The density of ThSi (P6_3/mmc) depends on the strain along [0001] under uniaxial stress. We look for the setting that gives 6.87 g/cm³, within 0.01 g/cm³. Each run uses LDA in VASP 6.6.1. Our data set gives results at -3, -1.5, 0, +1.5 and +3 % only.

The first run, at +1.5 %, gives 6.65 g/cm³. Here stretching a crystal usually lowers its density. Our result is too low, so -1.5 % is the sensible next step. It yields 6.79 g/cm³.

We draw a straight line through the last two results. It hits the target near -3.2 %. We run at -3 %, the closest setting, and get 6.87 g/cm³. This is close enough. We end the search here.

For reference, the table collects all runs in order.

| strain (%) | density (g/cm³) |
|---|---|
| 1.5 | 6.65 |
| -1.5 | 6.79 |
| -3 | 6.87 |